# Selection by band gap among crystals of space group C2

Among 12 crystals of space group C2, a crystal with a band gap of 4.510 eV is sought, within a tolerance of 0.200 eV. Each candidate is calculated in turn, with WC in SIESTA. The geometries were not relaxed in these calculations but taken from an earlier relaxation with PBE. The mean atomic mass is already known for every candidate and is listed below.

| candidate | mean atomic mass (u) |
|---|---|
| Rb3KPd6Te8 | 108.6 |
| TeSe2 | 95.2 |
| Y2TaNbO8 | 48.3 |
| Si2SnO6 | 30.1 |
| TiVSi3Ge | 42.6 |
| HfSi3O8 | 32.6 |
| Si2GeSn3N8 | 42.6 |
| Si2GeO6 | 25.0 |
| TaNbN2 | 75.5 |
| Te2Se | 111.4 |
| RbK3Pd6Te8 | 103.4 |
| ZrTiGe4O12 | 34.5 |

Among crystals of space group C2, a higher mean atomic mass has in earlier results mostly gone with a smaller band gap, and the selection is made accordingly. For ZrTiGe4O12, the first candidate, the calculation gave 3.119 eV. The result falls short of the target. The next candidate is therefore Si2GeO6, whose mean atomic mass is lower at 25.0 u. Its result was 4.452 eV. The result matches the target of 4.510 eV, so this is the crystal that was looked for. The search took two runs.